The aim is to identify, among 13 crystals of space group Cm, a crystal whose minimum direct gap is 0.52 eV to within 0.09 eV. Candidates are calculated one after another with r2SCAN using VASP.

Earlier calculations give the following values of volume per atom for the candidates.

```json
[
  {"candidate": "Cd5HgTe3Se3", "volume per atom (Å³)": 32.13},
  {"candidate": "Zn2CdO3", "volume per atom (Å³)": 13.25},
  {"candidate": "Ge3Sn2Te3S2", "volume per atom (Å³)": 27.19},
  {"candidate": "Pb7Te3Se3S", "volume per atom (Å³)": 31.51},
  {"candidate": "Si2GeC5", "volume per atom (Å³)": 9.50},
  {"candidate": "NbVMoO8", "volume per atom (Å³)": 13.43},
  {"candidate": "Al3Ga5As8", "volume per atom (Å³)": 22.80},
  {"candidate": "Ga3InSbAs3", "volume per atom (Å³)": 25.59},
  {"candidate": "MgZnS2", "volume per atom (Å³)": 21.05},
  {"candidate": "Al2InBN4", "volume per atom (Å³)": 10.52},
  {"candidate": "Al5In2As6P", "volume per atom (Å³)": 23.94},
  {"candidate": "BaSrBi2O6", "volume per atom (Å³)": 16.16},
  {"candidate": "GaGe2SbTe5", "volume per atom (Å³)": 31.48}
]
```

Earlier results for crystals of space group Cm show that those with a larger volume per atom mostly have a smaller minimum direct gap. This guides the choice of the next candidate.

The search starts with BaSrBi2O6, which gives 1.25 eV. As the result exceeds the target, the next candidate should have a larger volume per atom. Al3Ga5As8, with 22.80 Å³, yields 1.28 eV. For Al3Ga5As8, the value departed from the target against expectation, which indicates that the volume per atom is not the only relevant factor. To bring the result down, a crystal with a larger volume per atom is chosen, namely GaGe2SbTe5 at 31.48 Å³, and it yields 0.47 eV. This value lies within the tolerance, which identifies the crystal sought. The search stops after three runs.